The aim is to find, among 11 films with (001) faces, a crystal whose electron affinity is 4.806 eV within 0.100 eV. Each candidate is calculated in turn with r2SCAN in the unnamed plane-wave code. All crystal structures had previously been relaxed using PBE.

For each candidate, the band gap has been calculated before. These values are summarised in the table that follows.

```
candidate        crystal structure    film  band gap (eV)
PdTe2(001)                    Pa-3   6.8 Å            0.3
ZnSnO3(001)                   C2/m  15.3 Å            2.1
CdAs(001)                     Pbca   4.1 Å            1.3
SrMgO2(001)                   Pnma  11.4 Å            3.3
KSbSe2(001)                   P2/c   6.3 Å            1.3
YTaO4(001)                    P2_1  16.1 Å            3.0
Mg2ZnO3(001)                  Immm  13.6 Å            2.0
MgGeO3(001)                   C2/m  11.5 Å            1.9
HfO2(001)                   P2_1/c   7.9 Å            4.7
VO2(001)                    rutile   4.3 Å            0.2
K2Au2GeSe4(001)               Fddd  11.8 Å            1.9
```

Earlier results are available for films with (001) faces. They show that the electron affinity mostly falls as the band gap rises, so a larger band gap points to a smaller electron affinity. This guides the selection. For CdAs(001), the first candidate, the electron affinity is 3.457 eV. The result is below the target. A smaller band gap is chosen next: VO2(001), with 0.2 eV, which gives 5.103 eV. From a straight line through the last two results, the target lies at a band gap of about 0.4 eV. The next candidate is PdTe2(001), with 0.3 eV. Its result is 4.787 eV. This crystal meets the target within the tolerance. The search is complete.